**Tuning the energy above the undeformed crystal of Sn (diamond) by isotropic strain**

The question addressed here is at which isotropic strain the energy above the undeformed crystal of Sn (diamond) equals 30 meV/atom to within 2 meV/atom. Calculations with r2SCAN in the unnamed plane-wave code are used to answer it. The available runs are restricted to the settings -3, -2.5, -2, -1.5, -1 and -0.5 %.

At -3 %, the first run yields 43 meV/atom.

The last value was too high. Because the energy rises as the crystal is deformed further, the search continued at -1.5 %, where the value is 10 meV/atom.

The target is bracketed by the runs at -3 % and -1.5 %. The next run, at -2 %, gives 18 meV/atom.

Since the results at -3 % and -2 % bracket the target, -2.5 %, which lies between them, is chosen next. It yields 29 meV/atom.

The value is within the tolerance of the target, so the search stops here, after four runs in total.